### Searching crystals that contain tungsten for a given maximum zone-centre phonon frequency without LO shift

Using PET-MAD-S 1.6 in UPET, we calculate the maximum zone-centre phonon frequency without LO shift of 12 crystals that contain tungsten one after the other until one reaches 847.81 cm⁻¹ within 20.00 cm⁻¹. The starting point is the mean nearest-neighbour distance of each candidate, which earlier calculations supply as follows.

| candidate | mean nearest-neighbour distance (Å) |
|---|---|
| IrWO6 (P4/mmm) | 1.88 |
| In2WO6 (P4_2/mnm) | 1.97 |
| Ti2W3CN4 (P3m1) | 2.14 |
| Ru3WN4 (P-3m1) | 2.09 |
| MgZn2WO6 (I4/m) | 1.95 |
| WO3 (P4/ncc) | 1.81 |
| TiW (Cmmm) | 2.72 |
| RuWO4 (P-42_1m) | 1.93 |
| Li3WF6 (Fm-3m) | 2.09 |
| HfWO5 (I4mm) | 1.86 |
| WMoN2 (P-6m2) | 2.17 |
| VWC (I-4m2) | 2.01 |

The choice of the next candidate follows a trend seen in earlier results for crystals that contain tungsten: a larger mean nearest-neighbour distance mostly comes with a lower maximum zone-centre phonon frequency without LO shift. We take HfWO5 first and obtain a maximum zone-centre phonon frequency without LO shift of 1034.98 cm⁻¹. This result is too high, so we turn to a crystal with a larger mean nearest-neighbour distance: VWC, whose mean nearest-neighbour distance is 2.01 Å. It gives 798.76 cm⁻¹. A straight line through the last two results puts the target at a mean nearest-neighbour distance of about 1.98 Å. Among the remaining candidates, In2WO6 comes nearest (1.97 Å), and it gives 848.64 cm⁻¹. With this crystal the search reaches its goal. It takes three runs in all.